The goal is a volume per atom of 13.66 Å³ for Ge2N2O (Cc), within 0.01 Å³. We look for the strain along [010] under uniaxial stress that gives it. The runs use CHGNet 0.3.0 in the chgnet package. The catch is that runs exist for -0.5, 0, +0.5 and +1 % and for nothing in between.

We start at 0 %. The result is 13.63 Å³. Right now we are too low. From physics, stretching a crystal usually gives it more volume. So the next run should use +0.5 %. That run gives 13.66 Å³. That is close enough to the target. The search took two runs.